**Tuning the electron affinity of MgH2O2 (P-3m1) through the number of layers**

This section searches for the number of layers at which MgH2O2 (P-3m1) has an electron affinity of 1.128 eV, within 0.002 eV. The runs use PBE+rVV10L in VASP 6.6.1. These calculations start from structures that had already been relaxed with PBE+D3(BJ). Results are available for 1, 2, 3 and 5 layers, and nowhere in between.

First, at 5 layers: 1.122 eV. With the first run at an extreme setting and a result below the target, there is no room to go further out. The search continues with 3 layers and obtains 1.127 eV. This is within the tolerance, so the search ends here.